Here 11 crystals of four elements are searched for an effective electron mass of 0.41 mₑ, within 0.01 mₑ. PBE+D3 runs in SIESTA take them one after another. The band gap of every candidate is known from earlier calculations and listed below.

```
candidate    structure  band gap (eV)
ZnCdSiO4          Imma          1.499
Mg2CdHg3Te6         C2          0.712
Ga2In2Se3S          Cm          0.435
Na2ZnSiO4       C222_1          3.288
Si3GeAs4O2          P1          0.688
Cd3HgSeS3           Pm          0.582
Mg3CdI2N2         Cmm2          0.944
SiGe2SnO8           P2          1.571
Li2CdGeO4       C222_1          2.398
Zn3Cd4Te6Se         Cm          0.839
Sb2TeSeS           R3m          0.478
```

The choice rests on earlier results for crystals of four elements. There, the effective electron mass is mostly larger where the band gap is larger.

1. First up: Zn3Cd4Te6Se. Result: 0.07 mₑ.
2. The last result is below the target, so the search moves to a larger band gap. Na2ZnSiO4, with 3.288 eV, gives 0.41 mₑ.

With this result, the crystal sought is identified.